### Determination of the biaxial strain in the (0001) plane yielding a specified volume per atom for LuAlGa2S6 (R3)

Calculations with PBEsol in VASP were used to find the biaxial strain in the (0001) plane at which LuAlGa2S6 (R3) attains a volume per atom of 19.1 Å³, within 0.1 Å³. No settings other than 0, +1.5, +3 and +4.5 % can be used in the calculations.

Initially, a value of 19.5 Å³ was obtained at +1.5 %.

Because stretching a crystal usually gives it more volume, a value that is too high indicates on which side the next setting should lie. Accordingly, 0 % was tried, with a result of 19.1 Å³.

At 0 %, the result of 19.1 Å³ satisfies the target of 19.1 Å³, so that two runs sufficed.